The target is a band gap of 6.63 eV ± 0.03 eV for ZrHf3O8 (Amm2). The required biaxial strain in the (001) plane is found from HISS runs in the unnamed plane-wave code. All crystal structures had been relaxed with r2SCAN prior to these calculations. Calculations are available only at 0, +1, +2 and +3 %.

At +3 %, the result is 6.40 eV. Since the first run used an end setting and fell short, the remaining candidates lie on one side only. The next run, at +1 %, gives 6.84 eV. The last two results, joined by a straight line, meet the target near +2.0 %. At +2 %, the closest available setting, the value is 6.62 eV. With this result within tolerance, the search for 6.63 eV ends.